The task is to find the pressure at which Si2CO6 (C2) has a minimum direct gap of 6.50 eV, within 0.03 eV. The calculations use LDA in GPAW. The structures were relaxed with PBEsol before these calculations. The available settings are limited to 0, 2.5, 5 and 10 GPa.

The search starts at 5 GPa. The result is 6.63 eV. This is above the target. To learn which way to go, a second run is made at 10 GPa. It gives 6.88 eV.

A straight line through the last two runs reaches the target near 2.4 GPa. The nearest available setting is 2.5 GPa, which gives 6.49 eV. This lies within the tolerance. The search ends after three runs.